### Determination of the strain along [100] under uniaxial stress that sets the minimum direct gap of NaMgF3 (Pnma)

For NaMgF3 (Pnma), the strain along [100] under uniaxial stress is varied until the minimum direct gap equals 6.772 eV within 0.008 eV. Each run uses PBEsol in VASP 6.6.1. The available settings are restricted to 0, +1.5, +3 and +4.5 %.

A first calculation at 0 % gives 6.872 eV.

Because the starting setting lies at the edge of the range and its result is too high, the remaining settings all lie on one side. Of these, +3 % is run next and yields 6.770 eV.

This meets the target of 6.772 eV within the tolerance, and the search is complete after two runs.